We search 9 crystals that contain gallium for a band gap of 2.04 eV, with a tolerance of 0.08 eV. Candidates are calculated one by one using PBEsol in VASP 6.6.1.

Known values of the formation energy from earlier calculations are given for all candidates in the table below.

| candidate | structure | formation energy (eV/atom) |
|---|---|---|
| Ga4In4BiSb3As4 | R3m | −0.1283 |
| AlGa3Sb4 | R3m | −0.1177 |
| LiGaSnS4 | I-4 | −0.7344 |
| Ga2CuAgSe4 | Aem2 | −0.3933 |
| LiGa2AgTe4 | I-4 | −0.4031 |
| GaBP2 | Ima2 | −0.1783 |
| MgGaAu | I-4m2 | −0.0971 |
| Mn3Ga2Co6Ge | P-3m1 | −0.2688 |
| Ga2O3 | P6_3/mmc | −1.8988 |

Among crystals that contain gallium, a higher formation energy has mostly gone with a smaller band gap in earlier results. The search uses this to choose candidates.

The first candidate is Ga2CuAgSe4. Its band gap comes out as 0.00 eV. Since the value is below the target, the next choice is Ga2O3, whose formation energy is lower at −1.8988 eV/atom. The result is 2.08 eV. The search ends with this crystal, which meets the target after two runs.